Calculations with PBEsol in VASP 6.6.1 are used to determine the strain along [110] under uniaxial stress at which ScAl3N4 (Pm-3m) reaches a mean nearest-neighbour distance of 2.072 Å, allowing a deviation of 0.001 Å. Calculations are available only at 0, +1, +2 and +3 %, so the answer can be given only in terms of these settings.

The first run, at 0 %, gives 2.094 Å.
With the first run at one end of the range producing a value that was too high, only settings lying on one side were left to examine. Of these, +2 % came next, and the result was 2.079 Å.
Drawing a straight line through the two most recent runs places the target at roughly +2.9 %, so the next run is made at the nearest available setting, +3 %, and gives 2.072 Å.
This lies within the tolerance of the target, and the search therefore ends here.